Determination of the strain along [010] under uniaxial stress that yields a prescribed volume per atom in WMoSi2O8 (Immm)

The aim is a volume per atom of 9.63 Å³ for WMoSi2O8 (Immm), with a tolerance of 0.01 Å³. The required strain along [010] under uniaxial stress is located by a series of PBEsol calculations in VASP. The settings considered here are restricted to 0, +1.2, +2.4 and +3.6 %.

Starting at 0 %, the calculation gives 9.35 Å³. It is known that stretching a crystal usually gives it more volume. With the current value too low, the calculation was therefore repeated at +2.4 %, which yielded 9.54 Å³. A straight line through the last two runs reaches the target at about +3.5 %. The nearest available setting, +3.6 %, gives 9.63 Å³. With this value, the target of 9.63 Å³ is met within the tolerance, so the search was ended after three runs.